## Screening crystals that contain oxygen by maximum zone-centre phonon frequency without LO shift

Which of 10 crystals that contain oxygen has a maximum zone-centre phonon frequency without LO shift of 668.5 cm⁻¹, within 10.0 cm⁻¹? Candidates are calculated one at a time, using PET-OMat-S in UPET 0.3.1.

The table lists the mean nearest-neighbour distance for each candidate. The values come from earlier calculations.

\begin{tabular}{lrr}
\hline
candidate & structure & mean nearest-neighbour distance (Å) \\
\hline
BaReO3 & P6\_3/mmc & 2.23 \\
Ta2ZnO6 & P4\_2/mnm & 2.01 \\
Sr2FeSO6 & Fm-3m & 1.95 \\
Cu2PbO3 & Cmmm & 2.04 \\
HfZnFe2O6 & R3 & 2.00 \\
Ta3SbN4O4 & Cm & 1.95 \\
TiO2 & P3\_221 & 1.82 \\
ErSbO4 & I-4m2 & 2.03 \\
Fe3PO7 & R3m & 1.76 \\
HfTa3O8 & C2/m & 2.04 \\
\hline
\end{tabular}

Earlier results for crystals that contain oxygen show a trend. Those with a larger mean nearest-neighbour distance mostly have a lower maximum zone-centre phonon frequency without LO shift. This guides the choice. Ta2ZnO6 is calculated first. It gives 853.3 cm⁻¹. Too high. BaReO3, with a larger mean nearest-neighbour distance of 2.23 Å, comes next. It yields 624.5 cm⁻¹. The result is too low. Next is Cu2PbO3, with a smaller mean nearest-neighbour distance (2.04 Å). It gives 547.1 cm⁻¹. The result for Cu2PbO3 moved away from the target. This goes against the rule of thumb. The mean nearest-neighbour distance alone does not decide the outcome. Result too low. Moved to a smaller mean nearest-neighbour distance with ErSbO4 (2.03 Å): 664.5 cm⁻¹. This is the crystal sought. The search ends.